# Tuning the volume per atom of KIO3 (R3m) by biaxial strain in the (10-10) plane

This search looks for the biaxial strain in the (10-10) plane that gives KIO3 (R3m) a volume per atom of 17.495 Å³, with a tolerance of 0.030 Å³. All runs use PBEsol in GPAW. Runs are available only at -0.8, 0, +0.8 and +1.6 %.

Starting at 0 % gives a value of 17.085 Å³. So far the value was too low. The next setting, +1.6 %, lies on the side indicated by the fact that stretching a crystal usually gives it more volume. Its result was 17.476 Å³. The target of 17.495 Å³ is met within the tolerance, and the search is complete.